The task is to find a crystal with a formation energy of -0.5690 eV/atom, within 0.0800 eV/atom, among 9 crystals that contain lithium. Each candidate is calculated separately with PBE in CP2K 2026.2. For each candidate, the mean nearest-neighbour distance is already known from previous calculations. The table below shows these values.

```
candidate                  mean nearest-neighbour distance (Å)
Li2PtSb (F-43m)                                         2.7668
LiGaSe2 (I-42d)                                         2.4819
LiBiSe2 (P4mm)                                          2.7066
KLiTa2O6 (Cmmm)                                         2.1410
Li6BiSb (R-3m)                                          2.8596
LiNbO3 (R-3)                                            1.9531
Li3Ga (Fm-3m)                                           2.7712
LiMgF3 (cubic perovskite)                               2.1375
Li3AgSe2 (R-3m)                                         2.5607
```

Earlier results for crystals that contain lithium show that those with a larger mean nearest-neighbour distance mostly have a higher formation energy. This trend guides the choice of the next candidate.

The search starts with LiGaSe2. The result is -0.9243 eV/atom. Too low a result points to a crystal with a larger mean nearest-neighbour distance. The choice is Li3AgSe2, with 2.5607 Å. It yields -0.7355 eV/atom. Through the two latest results we draw a straight line, which meets the target near a mean nearest-neighbour distance of 2.6302 Å. We take LiBiSe2, with 2.7066 Å, and obtain -0.6616 eV/atom. The result falls short of the target. We therefore turn to Li2PtSb, whose mean nearest-neighbour distance of 2.7668 Å is larger. Its value is -0.6168 eV/atom. This value is close enough to the target of -0.5690 eV/atom. The search among the crystals ends here.